### Finding the biaxial strain in the (110) plane at which KZnF3 (cubic perovskite) reaches a target minimum direct gap

Using HSE06@PBE in GPAW, I look for the biaxial strain in the (110) plane at which KZnF3 (cubic perovskite) reaches a minimum direct gap of 7.83 eV, within 0.02 eV. The crystal structures were relaxed beforehand with PBEsol. I can run calculations only at the following settings: -1.2, 0, +1.2 and +2.4 %.

I start at -1.2 % and obtain 7.90 eV. My first run used the setting at one end of the range, and its result came out too high. That leaves only settings on one side, so I ran +1.2 % next, which gives 7.67 eV. From a straight line through the last two points, the target lies at roughly -0.5 %. I use 0 % and get 7.83 eV. This result lies within the tolerance of the target, and I stop after three runs.